Which of the crystals that contain scandium has the wanted band gap

Among 9 crystals that contain scandium, we look for one with a band gap of 2.273 eV, within 0.200 eV. Each candidate is calculated in turn with revTPSS in VASP. The geometries come from an earlier relaxation with PBEsol. Below, the mean atomic mass is listed for each candidate. These values are already known.

<table>
<tr><th>candidate</th><th>mean atomic mass (u)</th></tr>
<tr><td>Sc3InN4 (C2/m)</td><td>38</td></tr>
<tr><td>Sc3GaIn2N6 (P3m1)</td><td>43</td></tr>
<tr><td>YSc2In2N5 (I4mm)</td><td>48</td></tr>
<tr><td>ScZnAlO4 (R3m)</td><td>29</td></tr>
<tr><td>Sc2MnFeSi2 (P-4m2)</td><td>43</td></tr>
<tr><td>ScNi (CsCl type)</td><td>52</td></tr>
<tr><td>YSc2InN4 (I-4m2)</td><td>44</td></tr>
<tr><td>Sc3AlO6 (Cm)</td><td>26</td></tr>
<tr><td>YSc2AlO6 (R3)</td><td>30</td></tr>
</table>

The choice of candidate follows a pattern seen earlier for crystals that contain scandium. Where the mean atomic mass is higher, the band gap is mostly smaller. The first candidate is YSc2AlO6, with a band gap of 4.606 eV. To lower the result, we choose YSc2In2N5, whose mean atomic mass of 48 u is higher. The calculation gives 0.602 eV. Based on a straight line through the last two values, the target lies at a mean atomic mass of approximately 40 u. The closest candidate not yet calculated is Sc3InN4, at 38 u, and its result is 0.702 eV. No crystal meeting the condition was found in three runs. Taken together with the guiding rule, the results narrow the wanted mean atomic mass to the interval between 30 u and 38 u. The untried candidates all lie outside it, so the search ends. The closest value obtained was 0.702 eV, for Sc3InN4.